The question here is at which pressure the lattice parameter a of Ba2ZrTiO6 (Pmm2) reaches 4.103 Å, within 0.004 Å. We answer it with PBE calculations in VASP 6.6.1. Runs can only be done at the following settings: 0, 3, 6, 9 and 12 GPa.

The first result, at 0 GPa, is 4.148 Å. The value so far is too high. Since pressure usually shortens the lattice parameters, the next setting to try is 6 GPa, and it gives 4.100 Å. The target of 4.103 Å is met within the tolerance, and the search ends here. Interpolated between the runs, exactly 4.103 Å falls at about 5.62 GPa.